Which strain along [100] under uniaxial stress gives SiO2 (rutile) a band gap of 4.748 eV? We accept results within 0.008 eV. The calculations use SIESTA with PBE. Only a fixed set of settings can be used. These are -1.6, -0.8, 0, +0.8 and +1.6 %.

We begin with 0 % and obtain 4.781 eV. The result is too high, and one run cannot tell us which way to move. At -0.8 % we get 4.826 eV. Fit a straight line to the last two points. It predicts the target at about +0.59 %. So we try +0.8 %, which gives 4.747 eV. That is within the tolerance, so the search stops here.

Each run is shown below, in the order in which it was made.

| strain (%) | band gap (eV) |
|---|---|
| 0 | 4.781 |
| -0.8 | 4.826 |
| 0.8 | 4.747 |